## Selection from crystals that contain ruthenium by formation energy

Calculations with r2SCAN+rVV10 in the unnamed code were used to find, among 10 crystals that contain ruthenium, one whose formation energy is -0.387 eV/atom, within 0.020 eV/atom. One candidate was calculated at a time. The mean atomic mass is already known for every candidate and is listed below:

| candidate | structure | mean atomic mass (u) |
|---|---|---|
| NiRu5 | P-6m2 | 94.0 |
| Co2Ru3Si10 | I4/mmm | 46.8 |
| NiRuGe2 | P2_1 | 76.3 |
| FeRu5Sn6 | C2/m | 106.1 |
| Co3RuSi8 | C2/m | 41.9 |
| CuRu5 | P-6m2 | 94.8 |
| Fe7Ru | Fm-3m | 61.5 |
| TaCo2Ru | P4/mmm | 100.0 |
| V7Ru | I4/mmm | 57.2 |
| NiRu2 | P-62m | 86.9 |

Earlier results for crystals that contain ruthenium show that those with a higher mean atomic mass mostly have a higher formation energy, and this was used to guide the choice of candidates. The first candidate taken was CuRu5, and its formation energy came out as 0.093 eV/atom. To bring the result down, Co3RuSi8 was taken next, as its mean atomic mass of 41.9 u is lower. It gave -0.375 eV/atom. This lies within the tolerance, and the search was stopped after two runs, with this crystal as the result.